This search goes through 13 crystals that contain zirconium one at a time, calculating the mean nearest-neighbour distance with PET-OMat-S in UPET, until one reaches 2.290 Å within 0.030 Å. For guidance, the known mean atomic mass of each candidate:

| candidate | mean atomic mass (u) |
|---|---|
| ZrSi4GeN8 (I-4) | 27.73 |
| Zr6NiTe2 (P-62m) | 95.69 |
| ZrTi3O8 (Immm) | 30.23 |
| ZrTi2V2N5 (Cm) | 35.89 |
| Zr3CN2 (P-3m1) | 52.28 |
| ZrHfSi2 (Pmm2) | 81.47 |
| ZrPbSeO2 (P4/mmm) | 81.88 |
| ZrTi4N5 (I4/m) | 35.27 |
| ZrHf4Ta3Si8 (Pmm2) | 98.29 |
| Zr2HfCN2 (Immm) | 66.83 |
| ZrIn (CsCl type) | 103.02 |
| ZrO2 (Pca2_1) | 41.07 |
| ZrTi2V2N5 (Immm) | 35.89 |

As a guide: in earlier results for crystals that contain zirconium, a higher mean atomic mass usually came with a larger mean nearest-neighbour distance.

The first candidate is Zr6NiTe2, and its mean nearest-neighbour distance comes out as 2.830 Å.

Above target, hence a candidate with a lower mean atomic mass: Zr3CN2, with 52.28 u, giving 2.300 Å.

That matches the target of 2.290 Å. Search closed after two runs.